The question is which biaxial strain in the (110) plane gives MgZnTe2 (P-4m2) a minimum direct gap of 1.44 eV, within a tolerance of 0.01 eV. Each step is a calculation with PBE, carried out in Quantum ESPRESSO. Runs are available at 0, +0.8, +1.6 and +2.4 % and at no other settings.

Starting at +2.4 %, the calculation returns 1.34 eV.

The search began at the edge of the range, where the result turned out too low. That narrowed the options to settings on one side only, and the following run, with +1.6 %, gives 1.39 eV.

Fitting a straight line to the last two points puts the target near +0.80 %. At +0.8 %, the nearest setting available, the result is 1.44 eV.

That is within the tolerance, so the search ends there, after three runs.